### Among crystals of space group I4/mcm: which crystal has the mean nearest-neighbour distance we need

We look for a mean nearest-neighbour distance of 2.83 Å, within 0.03 Å, among 12 crystals of space group I4/mcm. The mean nearest-neighbour distance is calculated with PBEsol in VASP, one candidate at a time. Each candidate comes with a known mean atomic mass, listed here:

| candidate | mean atomic mass (u) |
|---|---|
| In2Ir | 141 |
| In2Pt | 142 |
| Fe5SiB2 | 41 |
| Ta5SiB2 | 119 |
| In2Co | 96 |
| Mn2B | 40 |
| In2Rh | 111 |
| InTlSe2 | 119 |
| NbV4Si3 | 48 |
| FeSb2 | 100 |
| PdSi2 | 54 |
| W5Si3 | 125 |

We can lean on earlier results for crystals of space group I4/mcm. In those, crystals with a higher mean atomic mass mostly had a larger mean nearest-neighbour distance. The choice follows this trend. Our first calculation is for NbV4Si3. It gives 2.44 Å. The result is too low. We move to a higher mean atomic mass and take FeSb2 (100 u). It gives 2.77 Å. A straight line through the last two results puts the target at a mean atomic mass of about 109 u. Of the crystals left, In2Rh comes nearest, at 111 u. It gives 2.75 Å. The result for In2Rh moved away from the target. That goes against the rule of thumb. So the mean atomic mass is not all that counts. The search goes on. We are below the target. So we look for a higher mean atomic mass. W5Si3, at 125 u, gives 2.51 Å. This is further from the target than before, even though W5Si3 was chosen by the rule of thumb. Clearly the mean atomic mass is not the only thing that matters. We keep going. We are below the target. So we look for a higher mean atomic mass. In2Pt, at 142 u, gives 2.81 Å. So the search ends here, after five runs. This is the crystal we wanted.